Which of 12 crystals that contain phosphorus has a transverse speed of sound of 3.4 km/s, within 0.1 km/s? To answer this, PBEsol calculations are run in the unnamed code on one candidate after another. For all candidates the mean atomic mass is available in advance, as shown below.

```
candidate           mean atomic mass (u)
GaIn5P6 (P31m)                      69.1
AlGa2In2P5 (Cm)                     55.1
In4As3P (Amm2)                      89.4
AlIn4As2P3 (R3m)                    72.9
Al5Ga3As4P4 (Cm)                    48.0
Ga3CuP2Se2 (P-4m2)                  61.6
Ga3CuP2S2 (P-4m2)                   49.8
AlGaInP3 (Cm)                       50.7
AlGaSbP (Pmm2)                      62.4
AlTlAsP (Pmm2)                      84.3
Ga4PN3 (P-43m)                      44.0
Al5As2P3 (Imm2)                     37.8
```

Earlier results suggest a useful rule for crystals that contain phosphorus: where the mean atomic mass is higher, the transverse speed of sound is mostly lower. The search followed this rule in choosing candidates.

The search begins with Ga3CuP2Se2, for which the calculation gives 2.8 km/s. As this is below the target, the next candidate is Ga4PN3, whose mean atomic mass of 44.0 u is lower. Its calculation yields 3.8 km/s. A linear estimate from the two most recent results places the target near a mean atomic mass of 51.0 u. Among the crystals left, AlGaInP3, with 50.7 u, is closest and yields 3.3 km/s. The result agrees with the target of 3.4 km/s within the tolerance, and the search among the crystals ends here.